At which biaxial strain in the (001) plane does the mean nearest-neighbour distance of Mg4SiSnO8 (F-43m) come to 1.876 Å, within 0.001 Å? We find out with SevenNet-0 in SevenNet. Our data set gives results at -2.4, -1.6, -0.8 and 0 % only.

We start at 0 %. The result is 1.889 Å. Here stretching a crystal usually moves its atoms apart. Our result is too high, so -0.8 % is the sensible next step. It yields 1.884 Å. We draw a straight line through the last two results. It hits the target near -2.08 %. We run at -2.4 %, the closest setting, and get 1.874 Å. Between -2.4 % and -0.8 % the value crosses the target. At -1.6 %, inside this range, we find 1.879 Å. No setting meets the target of 1.876 Å. The settings -2.4 % and -1.6 % are neighbours, and the target lies between their results. Neither result falls within the tolerance. The closest is -2.4 %, with 1.874 Å. A straight line between the two results reaches 1.876 Å at about -2.08 %.